The task is to find, among 16 crystals of space group R-3m, one whose mean nearest-neighbour distance is 2.51 Å within 0.04 Å. The mean nearest-neighbour distance comes from MACE-MPA-0 calculations in MACE 0.3.16, run for one candidate at a time. For each candidate the mean atomic mass is already available, as listed here.

| candidate | mean atomic mass (u) |
|---|---|
| La4Si3O12 | 44 |
| LiInTe2 | 94 |
| NaNbO2 | 37 |
| YTlS2 | 89 |
| In2Ni3Cu3 | 75 |
| MnCoNi6 | 58 |
| Ga4C3 | 45 |
| CdPbS2 | 96 |
| Ca2MgP2O8 | 23 |
| Mg6CuS7 | 31 |
| NiIr | 125 |
| Zr5As3C2 | 70 |
| Al4NiHg | 61 |
| RhRu3 | 102 |
| Zr5C2O3 | 53 |
| Ni4SiGe | 56 |

Earlier results for crystals of space group R-3m show that those with a higher mean atomic mass mostly have a larger mean nearest-neighbour distance. That guides the choice of the next candidate. I started with YTlS2 and got a mean nearest-neighbour distance of 2.89 Å. The last result lies above the target. Going to a lower mean atomic mass, the choice is MnCoNi6 with 58 u, giving 2.43 Å. Drawing a straight line through the last two results gives a mean atomic mass of roughly 63 u. The closest remaining match is Al4NiHg at 61 u, with a result of 2.45 Å. The last result lies below the target. Going to a higher mean atomic mass, the choice is Zr5As3C2 with 70 u, giving 2.53 Å. That result is within the tolerance of the target, so this is the crystal the search was after.